# Screening crystals that contain fluorine by maximum zone-centre phonon frequency without LO shift

Calculations with vdW-DF-C09 in SIESTA are used to find which of 8 crystals that contain fluorine reaches a maximum zone-centre phonon frequency without LO shift of 728.9 cm⁻¹, within 20.0 cm⁻¹. We go through the candidates one by one. The mean atomic mass of every candidate is known beforehand and is shown below.

```
candidate            mean atomic mass (u)
CaSiF6 (Fm-3m)                      22.77
Cs2ClF (P4/mbm)                     80.07
NaBrF6 (R-3)                        27.11
Cs2BrF (P4/mbm)                     91.18
YH2F (P4/mmm)                       27.48
FeCoF4 (Cmmm)                       31.80
InOF (Fddd)                         49.94
HfNF (half-Heusler)                 70.50
```

For crystals that contain fluorine, earlier results suggest a pattern. Where the mean atomic mass is higher, the maximum zone-centre phonon frequency without LO shift is mostly lower. We let this guide the search. First in line is Cs2BrF. The calculated maximum zone-centre phonon frequency without LO shift is 227.8 cm⁻¹. Too low. To bring the value up, we move to a lower mean atomic mass. The next candidate is InOF with 49.94 u, and it gives 603.0 cm⁻¹. The last two results define a straight line. It reaches the target at a mean atomic mass of roughly 36.10 u, so we take FeCoF4, with 31.80 u. The result is 461.8 cm⁻¹. For FeCoF4 the value went the wrong way, although the rule of thumb said otherwise. The mean atomic mass alone does not decide the outcome, and we continue. We are below the target, so the next crystal should have a lower mean atomic mass. CaSiF6 fits, with 22.77 u, and gives 736.6 cm⁻¹. This is within the tolerance of the target, so this crystal is the one we were looking for.